# Volume per atom of YScGaN3 (Cm) as a function of biaxial strain in the (001) plane

The question is: what biaxial strain in the (001) plane brings the volume per atom of YScGaN3 (Cm) to 12.350 Å³, to within 0.040 Å³? The calculations use PET-MAD-S 1.6+D3(BJ) in UPET 0.3.1. For this question, the set of allowed settings is fixed: 0, +1.5, +3 and +4.5 %.

Run 1 is at +1.5 % and gives 12.078 Å³.

The next run uses +4.5 % and gives 12.600 Å³. This choice follows from two facts: the value so far is too low, and stretching a crystal usually gives it more volume.

The linear estimate from the last two runs is about +3.1 %. At +3 %, the nearest available setting, the result is 12.324 Å³.

No further runs are needed, because this value is within the tolerance. In total, the search took three runs.